## Tuning the change in volume per atom of AlBAs2 (R3m) by pressure

The question is which pressure gives AlBAs2 (R3m) a change in volume per atom of -11.851 %, within 0.500 %. It was answered by calculations with PBEsol in GPAW. Calculations are available only at the following settings: 5, 10, 15 and 20 GPa.

At 20 GPa, the starting point, the result is -15.681 %.

The first run sat at one end of the available settings and its value came out too low. That leaves only the settings on one side, so the next run uses 15 GPa, which gives -12.199 %. The run at 15 GPa gives -12.199 %, which lies within tolerance of the target, so the search stops after two runs.